For SnSeS (P3m1), the aim was to find the number of layers at which the band gap reaches 0.924 eV, to within 0.040 eV. The calculations were made with r2SCAN+D3(BJ) in VASP. The calculations can only be carried out at 1, 2, 3 and 5 layers, so the answer is limited to these settings.

The starting point was 2 layers, where the result was 1.137 eV.

Since the value was too high and the direction was not yet known, I made a second run at 3 layers, obtaining 0.928 eV. As this is within the tolerance, no further runs were needed. The search took two runs in total.